### Finding the pressure that gives Al3Ga4As6P (R3m) the wanted band gap

The question is at which pressure the band gap of Al3Ga4As6P (R3m) reaches 1.11 eV, within 0.02 eV. I answered it with PBE+D4 calculations in CP2K 2026.2. The settings available to me are 0, 1.5, 3 and 6 GPa, and nothing in between.

At 0 GPa, the first result is 0.76 eV. Since the first run already used a setting at the end of the range, there was nowhere to go but back. Its value had been too low. I moved to 1.5 GPa. That run gives 0.86 eV.

Drawing a straight line through the last two points puts the target near 5.3 GPa. The nearest setting I can use is 6 GPa. It gives 1.10 eV. This one is within the tolerance. The search is finished.